Finding the biaxial strain in the (0001) plane that gives GaBO3 (R-3c) the wanted strain normal to the plane

Goal: the biaxial strain in the (0001) plane that brings the strain normal to the plane of GaBO3 (R-3c) to -1.595 %, within 0.200 %. Each run is a calculation with PET-MAD-S 1.6 in UPET. Runs are possible only at the following settings: -2.4, -1.2, +1.2 and +2.4 %.

At -2.4 % the result is 1.798 %. The value so far is too high. Since a crystal that is stretched in a plane usually gets thinner across it, the next run moves to -1.2 %, which gives 0.873 %. A linear estimate from the last two points puts the target near +2.0 %. I run at +2.4 %, the closest setting, and get -1.626 %. The target of -1.595 % is now met within the tolerance, so the search ends after three runs.

Below is the full list of these runs, in the order in which they were run.

| strain (%) | normal strain (%) |
|---|---|
| -2.4 | 1.798 |
| -1.2 | 0.873 |
| 2.4 | -1.626 |